Crystals of three elements: screening for a target Debye temperature

Target for this search: a Debye temperature of 581 K, within 10 K, among 10 crystals of three elements. The candidates are calculated one by one with MACE-MPA-0 in MACE. The candidates and their mean nearest-neighbour distance, as obtained in earlier calculations, are as follows.

```
candidate         structure  mean nearest-neighbour distance (Å)
YGaO3      cubic perovskite                                 2.08
MnNi2Pt                Pmmm                                 2.58
Cd3Hg2Te5               R3m                                 2.88
TiWO5                Pmn2_1                                 1.85
ZnGe3O4                Cmmm                                 2.28
HfPt7Si8                 Pm                                 2.45
NbAlCo2              P4/mmm                                 2.53
GaAlN2                 P3m1                                 1.92
Fe2CoPt                P2/m                                 2.61
NbCrO4                 Cmmm                                 2.01
```

In earlier work on crystals of three elements, crystals with a larger mean nearest-neighbour distance have mostly shown a lower Debye temperature. The next candidate is chosen with this in mind.

The search began with ZnGe3O4. Its Debye temperature came out as 318 K.

The result falls short of the target. The next candidate is therefore GaAlN2, whose mean nearest-neighbour distance is smaller at 1.92 Å. Its result was 705 K.

The straight line through the two latest results met the target at a mean nearest-neighbour distance of about 2.04 Å, and NbCrO4, at 2.01 Å, was the nearest candidate left. It gave 624 K.

A linear estimate from the last two results placed the target at a mean nearest-neighbour distance of about 2.06 Å. The nearest candidate left was YGaO3 (2.08 Å), which gave 580 K.

The result matches the target of 581 K, so this is the crystal that was looked for. The search took four runs.